The task is to find the pressure that puts the lattice parameter c of Al3AsP2 (P3m1) at 9.53 Å, with a tolerance of 0.01 Å. We calculate with PET-MAD-S 1.6, using UPET 0.3.1. The available settings are 0, 1, 2 and 4 GPa. There are no runs at any other setting.

Starting point: 0 GPa, which gives 9.61 Å.

We know that pressure usually shortens the lattice parameters. With the current value too high, that points to 1 GPa, and the run there gives 9.57 Å.

Draw a straight line through the last two points: it hits the target near 2.0 GPa. We take 2 GPa, the closest setting, and get 9.53 Å.

That is within the tolerance, so the search stops here.